Tuning the volume per atom of CuAuSn2 (Pmma) by strain along [010] under uniaxial stress

Target: a volume per atom of 21.53 Å³ (within 0.01 Å³) for CuAuSn2 (Pmma). The strain along [010] under uniaxial stress is varied and each setting is calculated with SevenNet-0 in SevenNet. Calculations are available only at -3, -1.5, 0, +1.5 and +3 %.

The first run, at 0 %, gives 21.60 Å³.

The value so far is too high. Since stretching a crystal usually gives it more volume, the next run uses -1.5 %, which gives 21.53 Å³.

This is within the tolerance of the target, and the search ends after two runs.